Problem: for CsAu3Se2 (P-3m1), which biaxial strain in the (10-10) plane brings the minimum direct gap to 2.37 eV within 0.03 eV? Each trial is a G0W0@PBE calculation in VASP. Structures: relaxed with PBEsol before the calculations reported here. Only the settings -2.25, -1.5, -0.75 and 0 % can be used for runs.

At 0 %, the first run gives 2.46 eV. An end setting was used first and its value is too high. Only one side is left to search, and -0.75 % comes next, with 2.32 eV. Neither -0.75 % nor 0 % is within the tolerance, although 2.37 eV lies between their results. Of the two, -0.75 % is closer, with 2.32 eV. Straight-line interpolation puts the target at about -0.48 %.